Search over 14 crystals that contain chlorine for a density of 2.7 g/cm³ within 0.2 g/cm³. Method: PBE in the unnamed plane-wave code, one candidate per run. Known mean atomic mass of each candidate:

```
candidate,structure,mean atomic mass (u)
SrMgCl4,P4/mmm,42.3
PtICl,P3m1,119.1
In3Cl,P6_3/mmc,95.0
Li4Cl,P-62m,12.6
K3Cl2,R-3c,37.6
CaAlBrCl3,Cmmm,42.2
AgCl,Imm2,71.7
TaCl3F,Immm,61.3
Mg2NCl,R-3m,24.5
Hf4Cl3,Amm2,117.2
Ga2Cl3,P-3m1,49.2
AgPbCl3,Cmmm,84.3
PdCl,CsCl type,70.9
Cd3Cl3O,Pm-3m,65.7
```

Guide: for crystals that contain chlorine, earlier results show a higher density mostly where the mean atomic mass is higher.

1. Ga2Cl3 comes first and yields 3.0 g/cm³.
2. Too high, hence CaAlBrCl3, with mean atomic mass 42.2 u, which is lower. It gives 1.5 g/cm³.
3. By a straight line through the last two results, the target lies at a mean atomic mass of about 47.8 u, so SrMgCl4 (42.3 u) is next: 2.8 g/cm³.

This matches 2.7 g/cm³ within the tolerance, so this crystal is the one looked for.